# Finding the pressure that gives ZnSiBiP (R3m) the wanted change in volume per atom

Here's the question: at which pressure does the change in volume per atom of ZnSiBiP (R3m) reach -1.0 %, to within 0.1 %? We answer it with PBE calculations in VASP. Here the choice is fixed in advance: a run is possible at 0.5, 1, 1.5 and 2 GPa and at no other setting.

We start at 2 GPa and get -3.9 %.

Look at where we started: an end of the range, and the value was already too low. Only one direction is left, so we go to 1.5 GPa, which gives -2.9 %.

A straight line through the last two runs hits the target at about 0.55 GPa. The nearest available setting is 0.5 GPa, and there we get -1.0 %.

Here the result is inside the tolerance, and the search is done after three runs.

All the runs just described are collected below, in the order they were carried out.

| pressure (GPa) | change in volume (%) |
|---|---|
| 2 | -3.9 |
| 1.5 | -2.9 |
| 0.5 | -1.0 |